# A search over the share of N replaced by C for a target mean nearest-neighbour distance of ScN (rock salt)

At which share of N replaced by C does ScN (rock salt) attain a mean nearest-neighbour distance of 2.308 Å within 0.004 Å? I address this question with MACE-MPA-0 in MACE. For this question I was limited to 0, 25, 50, 75 and 100 %.

My first run, at 100 %, gives 2.342 Å.

My first result, obtained at one limit of the settings, exceeded the target. With only one direction left to explore, I ran 75 % next and obtained 2.327 Å.

The last two runs, joined by a straight line, put the target at roughly 43 %. At 50 %, the nearest available setting, I find 2.311 Å.

This matches the target of 2.308 Å within the tolerance, so I stopped the search after three runs.